The aim was a transverse strain of 0.485 % for HfTiSi4 (Amm2), to within 0.050 %, by adjusting the strain along [100] under uniaxial stress. The calculations used PET-OMAD-S in UPET. Runs are possible at -1.5, -0.75, +0.75 and +1.5 % and at no other settings.

At +0.75 %, the calculation gives −0.201 %. At this point the result is too low. It is known that a crystal that is stretched in one direction usually shrinks across it, so the search moves to −0.75 %. This gives 0.260 %. A straight line through the last two runs reaches the target at about −1.48 %. The nearest available setting is −1.5 %, which gave 0.498 %. That is close enough to the target of 0.485 %, and the search concludes after three runs.

The full set of runs, in the order in which they were carried out, is given below.

| strain (%) | transverse strain (%) |
|---|---|
| 0.75 | −0.201 |
| −0.75 | 0.260 |
| −1.5 | 0.498 |